## Which pressure brings RuO4 (C2/c) to the set minimum direct gap

Goal: find the pressure at which the minimum direct gap of RuO4 (C2/c) reaches 3.36 eV, within 0.01 eV. Calculations with B1WC in VASP answer this. Structures were relaxed beforehand with r2SCAN+D3(BJ). The settings open to us are limited to 0, 1.5, 3 and 6 GPa.

First run at 0 GPa gives 3.63 eV.

The first run used an extreme setting and gave a value that is too high, so only settings on one side remain. Next is 3 GPa, which gives 3.47 eV.

The last two runs give a linear estimate of about 5.1 GPa. Nearest available: 6 GPa, with 3.36 eV.

This is within the tolerance, so the search ends.

Runs described so far, listed in the order made:

| pressure (GPa) | minimum direct gap (eV) |
|---|---|
| 0 | 3.63 |
| 3 | 3.47 |
| 6 | 3.36 |